The band gap of Si2GeO6 (C222) as a function of strain along [001] under uniaxial stress

Target: a band gap of 4.594 eV for Si2GeO6 (C222), within 0.006 eV. Setting: strain along [001] under uniaxial stress. Method: vdW-DF-cx in VASP 6.6.1. Before these calculations, all structures had been relaxed with PBEsol. Calculations are available only at 0, +1, +2 and +3 %.

The search begins at +1 %, with a result of 4.683 eV. Too high so far. With one run, the way is unclear. We test +3 %, which gives 4.596 eV. The target is reached within the tolerance. In total, two runs were made.